## Target density for W3MoTe8 (Pm): search over biaxial strain in the (001) plane

At which biaxial strain in the (001) plane does the density of W3MoTe8 (Pm) reach 9.21 g/cm³, within 0.01 g/cm³? Calculations with PBE+D3(BJ) in VASP answer this. The available settings are 0, +1, +2 and +3 %. Runs at other settings are not possible.

A first run at 0 % yields 9.38 g/cm³. It is known that stretching a crystal usually lowers its density. As the value so far is too high, +1 % is chosen next and yields 9.30 g/cm³. Drawing a straight line through the last two runs puts the target at about +2.1 %. The run at +2 %, nearest to it, gives 9.22 g/cm³. The result lies within the tolerance of the target, and the search stops after three runs.